The aim was to find, among 12 point defects in crystals that contain molybdenum, one whose defect formation energy is 4.55 eV to within 0.20 eV. I used MACE-MPA-0+D3(BJ) in MACE and calculated one candidate at a time. I start from the maximum shifts of a host atom obtained in earlier calculations, which the table below gives for each candidate.

| candidate | crystal structure | defect | max. shift of a host atom (Å) |
|---|---|---|---|
| WMo3Te2Se3S3 | Pm | Se vacancy (site 3 of 3), cell of 23 atoms | 0.13 |
| W3MoSe3S5 | P3m1 | S vacancy (site 3 of 5), cell of 35 atoms | 0.16 |
| WMoTeSe3 | Imm2 | Mo vacancy, cell of 23 atoms | 0.34 |
| Mo4Te3SeS4 | Cm | Te-on-Mo antisite (next to 4 S and 2 Te), cell of 24 atoms | 0.45 |
| WMo3Se2S6 | P-6m2 | W-on-Mo antisite (site 1 of 2), cell of 36 atoms | 0.03 |
| WMoTe2S2 | P3m1 | Mo vacancy (next to 6 S), cell of 35 atoms | 0.26 |
| WMo3Te2Se6 | P3m1 | W-on-Mo antisite (site 1 of 3), cell of 36 atoms | 0.03 |
| Mo2Se3S | P3m1 | S-on-Se antisite (site 1 of 3), cell of 24 atoms | 0.02 |
| Mo2TeSe3 | Pmn2_1 | Te-on-Se antisite (site 2 of 3), cell of 24 atoms | 0.10 |
| WMo3S8 | Pmm2 | S vacancy (site 1 of 4), cell of 23 atoms | 0.08 |
| Mo4Te3Se4S | P3m1 | Se-on-Te antisite (site 1 of 3), cell of 48 atoms | 0.07 |
| MoSeS | Cm | Mo vacancy (next to 2 S and 4 Se), cell of 23 atoms | 0.23 |

I relied on a trend seen in earlier results for point defects in crystals that contain molybdenum: where the maximum shift of a host atom is larger, the defect formation energy is mostly higher as well.

For the first candidate, the S vacancy in WMo3S8, the defect formation energy is 3.18 eV. The result lies below the target, so the next candidate was the Se vacancy in WMo3Te2Se3S3, with a larger maximum shift of a host atom of 0.13 Å. Its result is 2.89 eV. The result for the Se vacancy in WMo3Te2Se3S3 moved away from the target, against the rule of thumb, so the maximum shift of a host atom is not all that counts. I continue the search. Since the result is too low, the next candidate has a larger maximum shift of a host atom. I chose the Mo vacancy in MoSeS (0.23 Å), which gives 4.26 eV. A straight line through the last two results puts the target at a maximum shift of a host atom of about 0.25 Å. Of the remaining candidates, the Mo vacancy in WMoTe2S2 comes closest (0.26 Å), and it gives 4.57 eV. So this is the crystal that the search was meant to find, reached after four runs.